Which pressure puts the density of CaSe (rock salt) at 3.99 g/cm³, allowing 0.01 g/cm³ either way? Runs with PET-OMAD-S in UPET provide the answer. The calculations could be run only at 0, 1, 2 and 4 GPa.

A first run at 0 GPa returns 3.91 g/cm³.

The result is too low. Basic physics says that pressure raises the density. This makes 2 GPa the sensible next setting. It returns 4.07 g/cm³.

Drawing a straight line through the last two results points to about 1.0 GPa. The closest setting we can use is 1 GPa. It gives 3.99 g/cm³.

This result is close enough to the target of 3.99 g/cm³. The search is over after three runs.